### Finding the biaxial strain in the (001) plane that gives LiAlO2 (P4_12_12) a chosen effective hole mass

This search uses PBEsol in VASP 6.6.1 to find the biaxial strain in the (001) plane at which LiAlO2 (P4_12_12) reaches an effective hole mass of 2.485 mₑ within 0.004 mₑ. Keep in mind that the search is limited to the settings -0.5, 0, +0.5 and +1 %, because runs can only be carried out at these.

A first run at +1 % returns 2.574 mₑ. We started at the edge of the range of settings. That result was too high, which left only the settings on one side as candidates. Of these, 0 % came next, with a result of 2.507 mₑ. A linear estimate from the last two runs puts the target at roughly −0.33 %. The nearest setting available is −0.5 %, and the run there yields 2.485 mₑ. The value is within the tolerance, which completes the search after three runs.